**Search among crystals of space group P3_221 for a target band gap**

From 10 crystals of space group P3_221, a crystal with a band gap of 5.343 eV, within 0.200 eV, is to be found. Candidates are calculated singly with PBE in CP2K 2026.2.

Known values of the mean atomic mass for all candidates are as follows.

```
candidate  mean atomic mass (u)
Te                          128
InNO4                        32
TiO2                         27
CO2                          15
GeO2                         35
SnO2                         50
HfO2                         70
GaNO4                        25
AlNO4                        17
CdTe                        120
```

The choice is guided by a trend seen in earlier results for crystals of space group P3_221: as the mean atomic mass rises, the band gap mostly falls.

1. The search starts with CdTe, for which 0.000 eV is obtained.
2. Too low. A lower mean atomic mass is chosen next, that of CO2 (15 u), which yields 6.088 eV.
3. A linear estimate from the last two results places the target near a mean atomic mass of 28 u. The closest remaining candidate, TiO2 at 27 u, yields 3.270 eV.
4. A straight line through the last two points meets the target at a mean atomic mass of about 18 u. The nearest remaining crystal is AlNO4 (17 u), which gives 5.219 eV.

This crystal is therefore the one that was sought, and the search ends.